Goal: a formation energy of −1.466 eV/atom, within 0.100 eV/atom, among 14 crystals that contain scandium. Candidates are calculated singly with PBE in VASP. Table: mean nearest-neighbour distance for each candidate, taken from earlier calculations.

```
candidate	structure	mean nearest-neighbour distance (Å)
Sc2SnPbO6	R-3	2.111
MgScTlAg	F-43m	3.016
ScAl2GaO6	P-3m1	1.920
Sc2AlInN4	I-4m2	2.145
KScZr2O6	Amm2	2.100
YScBN3	P3m1	2.150
LuScAl2O6	R3	1.952
ScCuSe2	I-42d	2.495
Sc2PbS4	Pnma	2.644
Sc2InN3	P-3m1	2.273
YSc3Al2N6	Pmm2	2.154
KScTaAlO6	P4mm	2.043
Li2ScAlO4	P-3m1	1.839
Sc2GeTe4	Cccm	2.918
```

The choice of candidate rests on a trend from earlier results for crystals that contain scandium. Those with a larger mean nearest-neighbour distance mostly show a higher formation energy.

Starting with MgScTlAg, the formation energy comes out as −0.249 eV/atom. The value exceeds the target. A crystal with a smaller mean nearest-neighbour distance is next, Sc2PbS4 with 2.644 Å, and it gives −1.517 eV/atom. That meets the tolerance. The search ends here after two runs.